Picking one of the sheets that contain tin by its effective electron mass

Among 11 sheets that contain tin, I looked for one with an effective electron mass of 0.73 mₑ to within 0.05 mₑ. The calculations were done with r2SCAN+rVV10 in VASP, one candidate at a time.

The table below lists the minimum direct gap for each candidate, taken from earlier calculations.

\begin{tabular}{lrr}
\hline
candidate & form & minimum direct gap (eV) \\
\hline
SnSb2Te4 & single layer & 0.79 \\
Sn2SeS3 & single layer & 1.51 \\
PtSnSe4 & 3 layers & 0.99 \\
NbSn2BiO6 & 2 layers & 2.51 \\
ZnGeSn2O4 & single layer & 2.71 \\
SnBiSbTe4 & single layer & 0.89 \\
SnSe & single layer & 1.49 \\
SnPS3 & 2 layers & 2.05 \\
SnSe2 & 2 layers & 1.30 \\
PtSn2Se3S3 & single layer & 1.53 \\
SnPbTe2 & 2 layers & 0.80 \\
\hline
\end{tabular}

In earlier results for sheets that contain tin, the ones with a larger minimum direct gap were mostly also the ones with a larger effective electron mass, and that guided the order of the search.

Starting with NbSn2BiO6, the result was 1.26 mₑ.

Since the result is above the target, I moved to a smaller minimum direct gap and took SnPS3 (2.05 eV), which gave 0.73 mₑ.

Since that is close enough to 0.73 mₑ, this crystal is the one the search was meant to find, and the search ends after two runs.